### Picking one of the crystals that contain scandium by its band gap

I searched 10 crystals that contain scandium for one with a band gap of 4.1 eV, allowing 0.1 eV either way. The band gap of each candidate came from a separate PBEsol calculation in GPAW. Here is the mean nearest-neighbour distance of each candidate, taken from earlier calculations:

```
candidate     structure  mean nearest-neighbour distance (Å)
Y2Sc3N5            C2/m                                 2.26
BaSc2SnO6           R32                                 2.05
Sc4AlN5            I4/m                                 2.15
Sc2GaN3            Immm                                 2.18
Sc2PdSnO6         P-6m2                                 2.05
ScNiBi     half-Heusler                                 2.67
Sc2Hf2Al3        P6/mmm                                 2.81
ScTiC2             R-3m                                 2.20
Sc2BiBrO4        P4/mmm                                 2.17
Sc2TiSiO7            Cm                                 1.78
```

Earlier results for crystals that contain scandium show that those with a larger mean nearest-neighbour distance mostly have a smaller band gap. That gives a sensible way to choose which candidate to try. I started with ScTiC2, which gives 0.0 eV. Too low, so the next choice is a crystal whose mean nearest-neighbour distance is smaller. That is Sc2TiSiO7, at 1.78 Å, and it comes out at 4.1 eV. That is close enough to 4.1 eV, so the search stops with this crystal.